## Finding the pressure that gives Zr2TiO6 (P-3m1) a chosen volume per atom

For Zr2TiO6 (P-3m1), we look for the pressure that gives a volume per atom of 10.57 Å³, to within 0.02 Å³. Each run is a rigid-ion Morse calculation in LAMMPS 22 Jul 2025. Only the settings 0, 3, 6 and 12 GPa are open to calculation, and no values in between can be tried.

Starting at 0 GPa, we find 10.69 Å³. So far the value is too high. Physics gives a clear hint here: pressure lowers the volume per atom. Following that hint, we move to 6 GPa and obtain 10.47 Å³. Drawing a straight line through the last two results, we expect the target at roughly 3.3 GPa. We run at 3 GPa, the closest available setting, and obtain 10.58 Å³. That is close enough to the target of 10.57 Å³, so we stop.

To keep track of the procedure, the table below shows every run in turn, from the first to the last.

| pressure (GPa) | volume per atom (Å³) |
|---|---|
| 0 | 10.69 |
| 6 | 10.47 |
| 3 | 10.58 |